**Tuning the volume per atom of GaInSbAs (Pm) by share of As replaced by P**

At what share of As replaced by P does GaInSbAs (Pm) have a volume per atom of 28.37 Å³, within 0.10 Å³? Calculations with SevenNet-0 in SevenNet answer this. Runs exist for 0, 33.3, 66.7 and 100 % only.

The search begins at 33.3 %, with a result of 29.26 Å³. Since one run cannot show the direction, a second is made at 0 % after this high value. It returns 29.81 Å³.

Drawing a straight line through the two latest results puts the target near 87 %. At 100 %, the nearest setting, the result is 28.04 Å³. On a straight line through the previous two results the target falls at about 81 %. Running at 66.7 %, the nearest setting, gives 28.63 Å³. Between 66.7 % and 100 %, which are neighbours among the available settings, the result passes through 28.37 Å³, yet neither run lands within the tolerance. The search ends with 66.7 % as the closest, at 28.63 Å³. Interpolating linearly gives about 81 %.